Matching a desired density across crystals that contain aluminium

The aim is to identify one of 12 crystals that contain aluminium with a density of 6.9 g/cm³, accurate to 0.1 g/cm³, and SCAN calculations in VASP are carried out candidate by candidate. The following table records the mean atomic mass, already known for every candidate.

| candidate | structure | mean atomic mass (u) |
|---|---|---|
| AlGaIn2As2P2 | Pm | 67 |
| LuYAl2O6 | R32 | 41 |
| AlBN2 | P3m1 | 16 |
| AlGaInSb3 | P3m1 | 96 |
| Al3SbAs2 | P3m1 | 59 |
| TaAl2 | P6/mmm | 78 |
| Al13Os4 | C2/m | 65 |
| CaTiAl2O6 | P4/mmm | 24 |
| ScAl2GaN4 | P4/mmm | 28 |
| AlB3N4 | P-4m2 | 14 |
| AlAg | WC type | 67 |
| NbAlO4 | P-4m2 | 31 |

Among crystals that contain aluminium, earlier results indicate that a higher mean atomic mass mostly goes together with a higher density, which served as a guide in selecting the next candidate.

The first candidate is Al13Os4, whose density comes out as 7.2 g/cm³. The value lies above the target, which points to a candidate whose mean atomic mass is lower. For LuYAl2O6, with 41 u, the result is 7.0 g/cm³. This value matches the target of 6.9 g/cm³ within the tolerance, so this crystal is the one sought.